Here it is shown how the biaxial strain in the (001) plane can be found at which the mean nearest-neighbour distance of CoSi2 (fluorite) equals 2.3059 Å to within 0.0006 Å. Each run is a calculation with PBEsol in GPAW 26.7.0. It should be kept in mind that runs are possible at -1, -0.5, 0, +0.5 and +1 % and at no other settings.

First, the calculation is run at -1 %, giving 2.3007 Å. The result obtained so far is too low. This can be corrected by using the fact that stretching a crystal usually moves its atoms apart. On that basis -0.5 % is chosen, giving 2.3033 Å.

If a straight line is drawn through the last two results, the target is reached at about 0.00 %. The run is made at the nearest available setting, 0 %, and gives 2.3063 Å. The required accuracy has been reached, and the search is finished with three runs.